Target: a work function of 4.77 eV, within 0.07 eV, among 8 films with (101) faces. Each candidate is calculated in turn with PBE in VASP.

For each candidate, the mean nearest-neighbour distance is already known from earlier calculations:

```json
[
  {"candidate": "Pd3Pt5Rh2(101)", "crystal structure": "–", "film": "11 Å, Rh at the surface", "mean nearest-neighbour distance (Å)": 2.750},
  {"candidate": "FeNi(101)", "crystal structure": "P4/mmm", "film": "4.1 Å", "mean nearest-neighbour distance (Å)": 2.419},
  {"candidate": "MgIn3Ag2(101)", "crystal structure": "–", "film": "9 Å, Mg at the surface", "mean nearest-neighbour distance (Å)": 2.836},
  {"candidate": "Mg2Zn(101)", "crystal structure": "I4/mmm", "film": "12.4 Å", "mean nearest-neighbour distance (Å)": 2.857},
  {"candidate": "Ta2Si(101)", "crystal structure": "I4/mcm", "film": "7.9 Å", "mean nearest-neighbour distance (Å)": 2.585},
  {"candidate": "ZnIn2(101)", "crystal structure": "I4/mcm", "film": "10.9 Å", "mean nearest-neighbour distance (Å)": 2.875},
  {"candidate": "CuO(101)", "crystal structure": "P4_2/mmc", "film": "7.7 Å", "mean nearest-neighbour distance (Å)": 1.882},
  {"candidate": "Ni2Pd(101)", "crystal structure": "I4/mmm", "film": "10.3 Å", "mean nearest-neighbour distance (Å)": 2.462}
]
```

As earlier results for films with (101) faces show, a larger mean nearest-neighbour distance usually means a smaller work function. Candidates are chosen with this in mind.

1. Mg2Zn(101) was calculated first and gives 3.69 eV.
2. Next, FeNi(101), picked for its smaller mean nearest-neighbour distance of 2.419 Å because the last value was too low. It returns 4.76 eV.

That matches the target of 4.77 eV, and the search ends after two runs.